This search goes through 15 crystals that contain tantalum, calculating the formation energy of each in turn with PBE+D3(BJ) in VASP, until one reaches -0.72 eV/atom within 0.03 eV/atom. Listed below: the known mean atomic mass of all candidates.

| candidate | structure | mean atomic mass (u) |
|---|---|---|
| TaS2 | rutile | 82 |
| HfTaVSe6 | R3 | 98 |
| Ta2W2TeSe7 | Cm | 117 |
| TaReMo2S8 | Pmm2 | 68 |
| Ta2W2Te3S5 | Cm | 106 |
| TaSnTe4 | P3m1 | 135 |
| ZrTaS4 | P-6m2 | 67 |
| TaWSe4 | P-3m1 | 113 |
| Ta2SnSe6 | C2/m | 106 |
| Ta2InBiSe8 | P2 | 110 |
| TaMoTe2S2 | P-6m2 | 99 |
| TaSbCl | P3m1 | 113 |
| TaPt3Se8 | P2/m | 116 |
| Ta4Se5S3 | Pm | 101 |
| TaPI | P3m1 | 113 |

Earlier results for crystals that contain tantalum show that those with a higher mean atomic mass mostly have a higher formation energy. This guides the choice. Starting with Ta2W2TeSe7 gives -0.61 eV/atom. Since the result exceeds the target, Ta2InBiSe8 follows, with a lower mean atomic mass of 110 u, and yields -0.52 eV/atom. Against expectation, Ta2InBiSe8 lands further from the target. Clearly mean atomic mass alone does not decide, and the search continues. Since the result exceeds the target, HfTaVSe6 follows, with a lower mean atomic mass of 98 u, and yields -0.91 eV/atom. That is too low, so a crystal with a higher mean atomic mass is next: Ta2W2Te3S5, whose mean atomic mass is 106 u. It gives -0.70 eV/atom. This is the crystal that was looked for. It meets -0.72 eV/atom, and the search needed four runs.